The search covers 10 crystals of space group P-6m2. Target: a maximum zone-centre phonon frequency without LO shift of 131.9 cm⁻¹, within 20.0 cm⁻¹. Each run is one MACE-MPA-0 calculation in MACE 0.3.16 for one candidate. Here is the volume per atom for each candidate, taken from earlier calculations.

```
candidate  volume per atom (Å³)
InAgBi2                   29.50
BaSrSn2S6                 26.14
HfNb5N6                   10.96
Mn6AuIr                   12.76
TaCo4Mo                   12.49
Al2Ga2Cu7                 13.63
ScAlGa2O6                 10.91
Mn6PdIr                   12.50
Ti2TaN3                   10.20
In2CuSnO6                 12.95
```

We use a trend from earlier results. In crystals of space group P-6m2, the maximum zone-centre phonon frequency without LO shift is mostly lower when the volume per atom is larger.

We calculate In2CuSnO6 first. It gives 589.7 cm⁻¹. Since the result is too high, we choose a crystal with a larger volume per atom. This is BaSrSn2S6, at 26.14 Å³. Its result is 328.1 cm⁻¹. Above the target. Next candidate: InAgBi2, with a larger volume per atom of 29.50 Å³. Result: 125.6 cm⁻¹. This is the crystal we wanted. It took three runs.